Question: at which strain along [0001] under uniaxial stress does the mean nearest-neighbour distance of AlInO3 (P6_3/mmc) reach 1.9554 Å, within 0.0007 Å? The answer is obtained from PET-OMat-S calculations in UPET 0.3.1. Calculations are available only at -1, -0.5, 0, +0.5 and +1 %.

The search begins at 0 % with a result of 1.9578 Å. The result is too high. The next setting, -1 %, was taken on the side indicated by the fact that stretching a crystal usually moves its atoms apart. It gave 1.9502 Å. The straight line through the previous two results meets the target at roughly -0.32 %, so the next run is at -0.5 %, the closest setting available. It gives 1.9541 Å. No available setting reaches 1.9554 Å within the tolerance. The two results that enclose it come from the neighbouring settings -0.5 % and 0 %. -0.5 % is the closer one, with 1.9541 Å. Linear interpolation places the target at about -0.32 %.

Below, each run described above appears in the order it was made.

| strain (%) | mean nearest-neighbour distance (Å) |
|---|---|
| 0 | 1.9578 |
| -1 | 1.9502 |
| -0.5 | 1.9541 |